## A target change in volume per atom among point defects in crystals that contain mercury

Target: a change in volume per atom of −0.45 %, within 0.10 %, among 13 point defects in crystals that contain mercury. Candidates were calculated one by one with r2SCAN in VASP. For each candidate, the distance to the site's neighbours from earlier calculations is as follows:

```
candidate	crystal structure	defect	mean distance to neighbours (Å)
MgHgSe2	P3m1	5.56% Sb	2.768
LaZnHg2	Heusler	Sn-doped, cell of 32 atoms	3.248
TaHg3	Cu3Au type	4.17% Pb	3.083
MgCdHgTe3	P3m1	Ga-doped, cell of 24 atoms	2.786
Cd2HgTe2S	P3m1	I-doped, cell of 24 atoms	3.109
Hg3Te2Se	I-4m2	S-doped, cell of 30 atoms	2.619
HgCdTe2	P-4m2	Sb-doped, cell of 32 atoms	2.740
Mg4HgS5	R3m	Cl-doped, cell of 30 atoms	2.800
Hg2TeS	R3m	P-doped, cell of 28 atoms	2.476
HgSe	zinc blende	S-doped, cell of 54 atoms	2.592
Cd3HgS4	P-43m	Zn-doped, cell of 32 atoms	2.360
K4HgP2	R-3m	Rb-doped, cell of 28 atoms	3.696
In3Ag3Hg2Te8	P-4	Cd-doped, cell of 32 atoms	2.834
```

Among earlier results for point defects in crystals that contain mercury, those with a larger distance to the site's neighbours mostly have a larger change in volume per atom, which guides the choice here.

Starting with Cl-doped Mg4HgS5, we obtain 1.86 %.

The result is above the target, so we moved to Zn-doped Cd3HgS4, whose distance to the site's neighbours is smaller at 2.360 Å. It gives −1.83 %.

A linear estimate from the last two points suggests a distance to the site's neighbours near 2.525 Å. The closest remaining candidate is P-doped Hg2TeS, at 2.476 Å, giving −0.80 %.

A straight line through the last two results puts the target at a distance to the site's neighbours of about 2.515 Å. Of those left, S-doped HgSe comes nearest (2.592 Å), and it gives −0.46 %.

So this is the one, and the search is complete after four runs.